Here the aim is to find, among 13 crystals of three elements, one with a basal-plane phonon-limited resistivity at 300 K of 27 μΩ cm, within 1 μΩ cm. The calculations use PBEsol in the unnamed code and cover one candidate at a time. Earlier calculations give the Drude plasma energy for every candidate. They are listed below.

```
candidate,structure,Drude plasma energy (eV)
Ta2CuRh,I4/mmm,6.10
AlGa2Co2,P-3m1,4.78
Nb3CN,R3m,5.23
AlNiAg,I4mm,6.64
Ti2TaC3,P-3m1,5.23
CaNi2P2,I4/mmm,4.68
TaVC2,R-3m,5.42
Hf2CN,P4/mmm,6.48
Ti2AlMo,P4/mmm,4.21
LaRh2Ge2,I4/mmm,3.98
HfTiGe2,P4/mmm,2.48
LaGa3Rh,I4mm,4.90
LiTiS2,P-3m1,3.90
```

Earlier results for crystals of three elements show that those with a higher Drude plasma energy mostly have a lower basal-plane phonon-limited resistivity at 300 K. This guides the choice.

1. The search begins with LiTiS2, which gives 59 μΩ cm.
2. This lies above the target. A crystal with a higher Drude plasma energy is tried next: Hf2CN, at 6.48 eV. The result is 12 μΩ cm.
3. On a straight line through the last two points, the target lies at a Drude plasma energy of about 5.66 eV. TaVC2, with 5.42 eV, is nearest among those left. Its result is 30 μΩ cm.
4. The result is too high. The next candidate is Ta2CuRh, with a higher Drude plasma energy of 6.10 eV. It gives 22 μΩ cm.

No crystal met the target. The search rule and the computed values together suggest a Drude plasma energy of 5.42 eV to 6.10 eV. Every untried candidate lies outside this range. In total, four runs were made. The closest result was 30 μΩ cm, obtained for TaVC2.